Calculations with PBEsol in VASP were used to find the share of Al replaced by Sc that brought the density of AlN (wurtzite) to 3.506 g/cm³, within 0.020 g/cm³. Only the settings 0, 33.3, 50, 83.3 and 100 % were available for runs.

Started at 33.3 %. Result: 3.395 g/cm³. Since the value was too low and one run gave no direction, the next run was placed at 0 %. Result: 3.253 g/cm³. From a straight line through the last two points, the target lay at about 59 %. At 50 %, the nearest available setting, the result was 3.514 g/cm³. The search ended here, since the result was inside the tolerance. Total: three runs.

Each run described above is listed here in the order it was done.

```
share replaced (%)  density (g/cm³)
33.3                          3.395
0                             3.253
50                            3.514
```